A crystal of required Young's modulus, sought among crystals that contain tin

Among 12 crystals that contain tin, one is sought whose Young's modulus lies within 7 GPa of 180 GPa. The Young's modulus is obtained candidate by candidate from SevenNet-l3i5 calculations in SevenNet 0.13.0. Values of the mean nearest-neighbour distance from earlier calculations are given for each candidate in the table below.

```
candidate	mean nearest-neighbour distance (Å)
NiAuSn8 (C222)	2.763
CoCuAu2Sn4 (P2/m)	2.656
KScSn2O6 (Amm2)	2.114
Si9Sn7 (R3m)	2.525
GaNi6Sn (P-6m2)	2.528
Ba2ZrSnO6 (P4/mmm)	2.276
Ca6SiSnO2 (Fm-3m)	2.591
ZrSi2SnO8 (Immm)	1.859
ZrSi2SnO8 (I-4m2)	1.727
Ba2RuSnO6 (Fm-3m)	2.223
NbSi4Ge6Sn (C222)	2.455
Si4Ge5Sn (Cm)	2.443
```

The choice is guided by earlier results for crystals that contain tin, in which a larger mean nearest-neighbour distance is mostly accompanied by a lower Young's modulus.

For GaNi6Sn, the first candidate, the Young's modulus comes out at 145 GPa.

The value lies below the target, so Si4Ge5Sn, whose mean nearest-neighbour distance of 2.443 Å is smaller, is calculated next, giving 85 GPa.

Contrary to the rule of thumb, Si4Ge5Sn lies further from the target, which shows that the mean nearest-neighbour distance is not all that counts. With the result below the target, Ba2RuSnO6 follows, having a mean nearest-neighbour distance of 2.223 Å, which is smaller. Its result is 181 GPa.

That result is within the tolerance, and this crystal is therefore the one sought.